Selecting from cadmium-doped crystals by substitution energy

The question is which of 10 cadmium-doped crystals has a substitution energy of 0.40 eV. A tolerance of 0.03 eV is allowed. Each candidate is calculated one at a time with PET-OMat-S in UPET.

The distance to the site's neighbours of every candidate is known from earlier calculations. It is shown below.

| candidate | crystal structure | defect | mean distance to neighbours (Å) |
|---|---|---|---|
| Zn2SeS | P3m1 | Cd-doped, cell of 36 atoms | 2.5900 |
| TiZnO3 | R-3 | Cd-doped, cell of 40 atoms | 2.2885 |
| GaIn2Sb3 | P3m1 | Cd-doped, cell of 24 atoms | 2.8125 |
| ScInN2 | P4/mmm | Cd-doped, cell of 32 atoms | 2.3706 |
| GaInS3 | R32 | Cd-doped, cell of 30 atoms | 2.6986 |
| In | I4/mmm | Cd-doped, cell of 27 atoms | 3.3688 |
| GaAs | wurtzite | Cd-doped, cell of 36 atoms | 2.6115 |
| GaInAs2 | P-4m2 | Cd-doped, cell of 32 atoms | 2.6609 |
| SrAl2Si2 | P-3m1 | Cd-doped, cell of 30 atoms | 2.6879 |
| Ga5InP6 | P3m1 | Cd-doped, cell of 36 atoms | 2.5424 |

Among cadmium-doped crystals, a larger distance to the site's neighbours mostly goes with a lower substitution energy. Earlier results show this. We use it to pick the next candidate.

The search begins with Cd-doped ScInN2. It gives 1.29 eV. The value is too high. We choose Cd-doped GaIn2Sb3, whose distance to the site's neighbours is larger, at 2.8125 Å. It returns 0.36 eV. Draw a straight line through the last two points. It meets the target near a distance to the site's neighbours of 2.7935 Å. Cd-doped GaInS3 is closest, at 2.6986 Å, and yields 0.84 eV. The search is complete, with no crystal found. The bounds on the distance to the site's neighbours are 2.6986 Å and 2.8125 Å. They come from the results so far together with the guiding rule. Every untried candidate lies outside them. The closest result belongs to Cd-doped GaIn2Sb3, at 0.36 eV.